To find the biaxial strain in the (010) plane for which the volume per atom of Ba2ScTaO6 (Pmm2) is 13.981 Å³ (within 0.030 Å³), I ran a series of MACE-MPA-0 calculations in MACE 0.3.16. Only -3, -2, -1 and 0 % can be used as settings.

A first run at -1 % results in 14.349 Å³. The value so far is too high. Since stretching a crystal usually gives it more volume, I moved to -3 %, which gave 13.986 Å³. The value is within the tolerance, so the search was complete after two runs.